**Adjustment of pressure to meet an elastic constant C11 specification for YB2 (P6/mmm)**

The task is to locate the pressure at which YB2 (P6/mmm) reaches an elastic constant C11 of 429.4 GPa, with a tolerance of 3.0 GPa. Calculations were done with PBEsol in VASP 6.6.1. Only the following settings can be checked: 0, 4, 8 and 12 GPa.

At 0 GPa, the starting point, the result is 384.4 GPa.

Too low at the extreme setting means every candidate left lies on one side of it. The next run uses 8 GPa and returns 429.1 GPa. The result meets the target (429.4 GPa) within tolerance. Search complete.